The question is at which volume per atom the pressure of Pb (fcc) reaches 4.9 GPa, within 0.4 GPa. This is answered by calculations with B3LYP5 in VASP 6.6.1. Only a fixed set of settings can be used for the runs, namely 28.503, 29.716, 30.323, 31.535 and 32.142 Å³.

The first run, at 30.323 Å³, gives 3.8 GPa. The value so far is too low. Since a smaller volume means a higher pressure, the next run uses 29.716 Å³, which gives 5.1 GPa. The result is close enough to the target of 4.9 GPa, and two runs were needed in total.